Finding the biaxial strain in the (001) plane that gives C (diamond) the wanted lattice thermal conductivity at 300 K

For C (diamond), I'm looking for the biaxial strain in the (001) plane that gives a lattice thermal conductivity at 300 K of 2151.58 W/(m K) ± 30.00 W/(m K), using PBEsol in GPAW. For this check, the available settings are -1.6, -0.8, 0, +0.8 and +1.6 %, so the answer has to come from one of those.

First run at 0 %: 2374.24 W/(m K). Above target. To see which way to go, the next run is at +1.6 %, with 2079.70 W/(m K). The target lies between the results at 0 % and +1.6 %, so next is +0.8 %, between them. It gives 2229.01 W/(m K). The target of 2151.58 W/(m K) lies between the results for +0.8 % and +1.6 %, which are neighbouring settings, but neither result is within the tolerance. The closest is +1.6 %, with 2079.70 W/(m K). A straight line between the two results reaches the target at about +1.21 %.